Following the band gap of SiO2 (P6_3/mmc) as the strain along [0001] under uniaxial stress changes, up to the target value

Here the task is to find which strain along [0001] under uniaxial stress gives SiO2 (P6_3/mmc) a band gap of 5.423 eV, within 0.006 eV, and PBEsol calculations in VASP do the work. What we have to work with is a fixed set of settings, namely -0.8, 0, +0.8 and +1.6 %.

Our opening run at 0 % yields 5.471 eV. We're too high, and we need a second point to see the trend, so we run at -0.8 %. The result is 5.483 eV. That step went the wrong way, so the next run is at +0.8 % on the other side, giving 5.423 eV. That is within the tolerance of the target, so the search stops here.